### The strain along [1-100] under uniaxial stress at which AlGa5As5P (P3m1) reaches the band gap I was after

Using revPBE in ABINIT, I looked for the strain along [1-100] under uniaxial stress at which the band gap of AlGa5As5P (P3m1) equals 0.53 eV to within 0.01 eV. The atomic positions and cells had been relaxed with PBE before I ran these calculations. The settings available to me were limited to 0, +0.5, +1 and +1.5 %.

I began with 0 %, which gives 0.56 eV.
At the edge of the available range, the first setting gives a value above the target. The search is thus restricted to one side. Setting +0.5 % is tried next and yields 0.53 eV.
That result lies within the tolerance, so two runs were all it took.